### Matching a target longitudinal speed of sound among crystals that contain molybdenum

Which of 8 crystals that contain molybdenum has a longitudinal speed of sound of 6.594 km/s, within 0.040 km/s? The longitudinal speed of sound is calculated with SevenNet-l3i5 in SevenNet 0.13.0, one candidate at a time. The mean atomic mass of each candidate is already known and is listed below.

```
candidate	structure	mean atomic mass (u)
ReMoO6	P4/nmm	47.3
TaMoC2	P-3m1	75.2
WMoN2	Pmma	77.0
AgMo	WC type	101.9
RuMoSi	half-Heusler	75.0
TiMoN	P3m1	52.6
NbCo6Mo	P-6m2	67.8
VMoC	P3m1	53.0
```

The choice is guided by a trend seen earlier for crystals that contain molybdenum: those with a higher mean atomic mass tend to have a lower longitudinal speed of sound.

We start with AgMo. Its longitudinal speed of sound comes out at 4.652 km/s. The result is below the target. Moving to a lower mean atomic mass, we try TiMoN (52.6 u), which gives 7.360 km/s. A straight line through the last two results puts the target at a mean atomic mass of about 66.5 u. Of the crystals left, NbCo6Mo comes nearest, at 67.8 u, and gives 5.784 km/s. Below target. Next is VMoC, chosen for its lower mean atomic mass (53.0 u), and it gives 6.363 km/s. The search ends without a match. Based on the results so far and the rule guiding the search, the wanted crystal should have a mean atomic mass between 52.6 u and 53.0 u, but none of the untried candidates falls in that range. The closest result was VMoC's, at 6.363 km/s. This took four runs in total.